**Searching among crystals of four elements for a crystal with a chosen minimum direct gap**

Target for this search: a minimum direct gap of 4.65 eV, within 0.20 eV, among 16 crystals of four elements. Candidates are calculated in turn with HSE06 in VASP 6.6.1. As input, the calculations used structures previously relaxed with r2SCAN.

Each candidate comes with a known mean atomic mass, listed here.

| candidate | structure | mean atomic mass (u) |
|---|---|---|
| Na2Cu2TeSe | P4mm | 63.3 |
| AlInSbP | P-4m2 | 73.6 |
| Sc3Zn2AlO8 | R-3m | 30.0 |
| Ga4In2Sb3As3 | P3m1 | 91.5 |
| Al2Au2SeS3 | C2 | 77.9 |
| Y2TaNbO8 | P2 | 48.3 |
| AgAu3Bi4O8 | Imm2 | 103.9 |
| Cu2ZnSnSe4 | I-42m | 78.4 |
| AlGaSbAs | I2_12_12_1 | 73.3 |
| NbPbNO2 | P4/mmm | 69.2 |
| LuAl2BiO6 | P4/mmm | 53.4 |
| AlGa3Sb2As2 | Cmm2 | 78.7 |
| HfSi2GeO8 | P3m1 | 36.3 |
| ZnInSbTe | R3m | 107.4 |
| BeHgSn2As4 | I-4 | 93.3 |
| ScInCu2O4 | C2/m | 43.9 |

For crystals of four elements, earlier results indicate that minimum direct gap mostly falls where mean atomic mass is higher. The search uses this to pick candidates.

Starting with AgAu3Bi4O8, the calculation gives 2.59 eV. Since the result is too low, AlGa3Sb2As2 is chosen next for its lower mean atomic mass of 78.7 u, and it gives 0.83 eV. This moved away from the target. Clearly mean atomic mass is not the only factor, as AlGa3Sb2As2 shows, and the search continues. Since the result is too low, HfSi2GeO8 is chosen next for its lower mean atomic mass of 36.3 u, and it gives 5.90 eV. From the last two results, a straight line points to a mean atomic mass of about 46.8 u. Closest to that is Y2TaNbO8, with 48.3 u, which gives 5.35 eV. Joining the last two results by a straight line gives a mean atomic mass of about 63.6 u. Na2Cu2TeSe, with 63.3 u, is nearest among those left and yields 1.26 eV. Next, LuAl2BiO6 is chosen, since its mean atomic mass of 53.4 u lies nearest to the 50.9 u given by a straight line through the last two results. It gives 4.52 eV. Being within the tolerance, this crystal concludes the search.